Goal: a maximum zone-centre phonon frequency without LO shift of 265 cm⁻¹, within 10 cm⁻¹, among 10 crystals that contain iron. Method MACE-MPA-0, program MACE, one crystal per run. Mean nearest-neighbour distance for each candidate, from earlier calculations:

```
candidate    structure  mean nearest-neighbour distance (Å)
Cr3Ga2Fe3C2      P-4m2                               2.0589
FeNiPt2           Pmmm                               2.6625
FeCo2Ni4Pt        P4mm                               2.5134
FeCoPt            P3m1                               2.5310
Fe5CuSe6           R-3                               2.4980
Ti2InFe4As        R-3m                               2.4405
Fe3Ni2Re3         Amm2                               2.5559
BiFeO3             R3c                               2.0634
CaTaFePbO6       F-43m                               2.1651
FeCo2Ni           C2/m                               2.4478
```

For crystals that contain iron, earlier results give a trend: where the mean nearest-neighbour distance is larger, the maximum zone-centre phonon frequency without LO shift is mostly lower. The choice of candidates follows this.

1. First candidate: BiFeO3. Maximum zone-centre phonon frequency without LO shift: 558 cm⁻¹.
2. Too high, so the search moves to a larger mean nearest-neighbour distance. Ti2InFe4As, with 2.4405 Å, gives 271 cm⁻¹.

This is the crystal sought. Search closed.